We want the biaxial strain in the (10-10) plane that brings the volume per atom of KCa4AsO3 (P-6m2) to 23.4 Å³, give or take 0.1 Å³. Calculations with MACE-MPA-0, run in MACE, are used to find it. The set-up allows -3, -2, -1 and 0 % only, so any answer has to come from one of these.

A first calculation at 0 % comes out at 24.2 Å³. Because stretching a crystal usually gives it more volume, and the current value is too high, −1 % is the setting to try next. It gives 23.9 Å³. Drawing a straight line through the last two points puts the target near −2.7 %. We run the nearest available setting, −3 %, and get 23.4 Å³. That is near enough to 23.4 Å³. Search finished after three runs.